Choosing the biaxial strain in the (0001) plane for a target volume per atom in CoPdSe2 (R-3m)

This section looks for the biaxial strain in the (0001) plane that brings the volume per atom of CoPdSe2 (R-3m) to 18.414 Å³ within 0.060 Å³. Each run is a PBE calculation in VASP. Runs can only be done at the following settings: -2.4, -1.2, 0, +1.2 and +2.4 %.

We start at 0 % and get 18.595 Å³. We know that stretching a crystal usually gives it more volume. With the current value too high, that points towards −2.4 %, and the run there gives 17.952 Å³. From the last two runs, a linear estimate puts the target at roughly −0.7 %. We run at −1.2 %, as close as we can get, and obtain 18.270 Å³. The target of 18.414 Å³ lies between the results for the neighbouring settings −1.2 % and 0 %, but neither result is within the tolerance. The closer of the two is −1.2 %, with 18.270 Å³. A straight line between the two results reaches 18.414 Å³ at about −0.7 %.

The following table gives each run mentioned so far, in the order in which it was made.

| strain (%) | volume per atom (Å³) |
|---|---|
| 0 | 18.595 |
| −2.4 | 17.952 |
| −1.2 | 18.270 |